The task: find the uniaxial strain along z at which CdF2 (fluorite) has a pressure of 1.5 GPa, give or take 0.2 GPa. Each trial is a PBE calculation run in the unnamed code. For this exercise, a calculation can be done at -3, -2, -1.5, -1, -0.5, +0.5, +1, +1.5 and +3 %, but not in between or beyond these values.

Our first try is at -2 %, and it comes out at 2.0 GPa. The current value is too high, and stretching a crystal lowers the pressure in it. Both together point to +0.5 % as the next setting. Running it gives -0.5 GPa. A straight line through the last two runs reaches the target at about -1.50 %. The nearest available setting is -1.5 %, and it gives 1.5 GPa. That is within the tolerance of the target, so no further runs are needed.